## Target minimum direct gap in crystals of four elements

We look for a minimum direct gap of 2.01 eV, within 0.06 eV, among 9 crystals of four elements. Each candidate gets its own HSE06@PBE calculation in GPAW 26.7.0. Before these calculations, the structures had been relaxed with r2SCAN+rVV10. The following table gives the mean atomic mass, known in advance, for all candidates:

| candidate | mean atomic mass (u) |
|---|---|
| Sn4Te2SeS (Pm) | 105.13 |
| NbTl3P2Cl2 (Fmm2) | 104.86 |
| ZrHf2Se5S (P3m1) | 97.24 |
| MgZrGe2O5 (P3m1) | 37.86 |
| W2Te2SeS (P3m1) | 122.32 |
| SnPHO3 (Cc) | 33.11 |
| TaSn2BiO6 (Pmm2) | 72.33 |
| WMoTe3Se (P2_1/m) | 123.59 |
| GeSnSeS (Pm) | 75.59 |

We rely on a trend seen in crystals of four elements. There, the minimum direct gap is mostly smaller when the mean atomic mass is higher. The trend applies only to crystals of four elements.

First comes TaSn2BiO6. The calculated minimum direct gap is 2.70 eV. Above target. We move to a higher mean atomic mass and calculate ZrHf2Se5S, at 97.24 u. This gives 2.16 eV. A linear estimate from the last two results points to a mean atomic mass of about 104.16 u. The closest candidate left is NbTl3P2Cl2, with 104.86 u. Its result is 1.79 eV. The search ends without a match. The results so far and the search rule place the wanted mean atomic mass between 97.24 u and 104.86 u. None of the untried candidates falls in that range. The closest result was 2.16 eV, for ZrHf2Se5S.